Among 12 crystals of three elements, the aim is one with a Debye temperature of 654 K, give or take 20 K. The Debye temperature is calculated with PET-OMat-S in UPET 0.3.1 for one candidate after another.

Earlier calculations already give the volume per atom of each candidate, as the table shows.

```
candidate        volume per atom (Å³)
W3Mo5N8 (P3m1)                   10.2
VMoAs2 (P3m1)                    15.8
Co2RhRu (P3m1)                   12.6
VRuSi (P-62m)                    13.7
SiGe3C (R3m)                     18.3
In2TeS (R-3m)                    26.9
Al3As2P (Cc)                     22.6
TiAlC2 (R-3m)                    10.0
CoAg2Au (Pmm2)                   16.3
GaIn3P4 (P-43m)                  25.0
Sc4AsP3 (Pm-3m)                  19.3
Pd4Se7S (R3)                     20.3
```

Previous results offer a hint for crystals of three elements: where the volume per atom is larger, the Debye temperature is mostly lower.

1. To begin, CoAg2Au is calculated. Its Debye temperature is 207 K.
2. Since the value is below the target, TiAlC2 follows, its volume per atom of 10.0 Å³ being smaller. It returns 726 K.
3. A straight line through the last two results puts the target at a volume per atom of about 10.9 Å³. Of the candidates left, W3Mo5N8 comes nearest (10.2 Å³), and it gives 643 K.

This crystal fits, and the search ends here.